The task is to determine the biaxial strain in the (0001) plane at which the mean nearest-neighbour distance of ZrNbN2 (P-6m2) reaches 2.27 Å, within 0.01 Å. This is addressed by calculations with SevenNet-l3i5 in SevenNet 0.13.0. Only the following settings can be evaluated: -3, -1.5, 0, +1.5 and +3 %.

The search begins at 0 %, which gives 2.24 Å.

At this stage the result is too low. It is known that stretching a crystal usually moves its atoms apart. The search therefore moves to +3 %, where the value is 2.27 Å. The result is close enough to the target, and the search stops after two runs.